For KLaTi2O6 (P4/mmm), the biaxial strain in the (001) plane is to be found at which the band gap equals 1.84 eV to within 0.01 eV. The question is answered by calculations with AM05, using SIESTA. The structures used here were obtained beforehand by relaxation with PBE. No settings other than -2.4, -1.6, -0.8 and 0 % were considered in the calculations.

A first run is made at 0 %. It gives 1.74 eV. The extreme setting used first gave too low a value. Consequently, only the settings on one side were left to be tried, and the run with -0.8 % followed, yielding 1.79 eV. The last two runs, joined by a straight line, place the target at about -1.60 %. At -1.6 %, the nearest setting available, 1.84 eV is obtained. The target 1.84 eV is thereby reached within the tolerance, and no further runs were made.